Finding the thickness of a film with (110) faces that gives InP (zinc blende) a wanted electron affinity

We want the electron affinity of InP (zinc blende) to be 3.554 eV, within 0.040 eV, and vary the thickness of a film with (110) faces to get there. The calculations use PBE in GPAW 26.7.0. Possible runs are restricted to the settings 4.2, 8.4, 12.6 and 16.8 Å.

At 8.4 Å the result is 4.015 eV. The result lies above the target. To find the direction, a second point is calculated at 12.6 Å. It gives 4.181 eV.

That moved away from the target. Going the other way, to 4.2 Å, gives 3.578 eV. With this, the target 3.554 eV is met within the tolerance. The search is complete.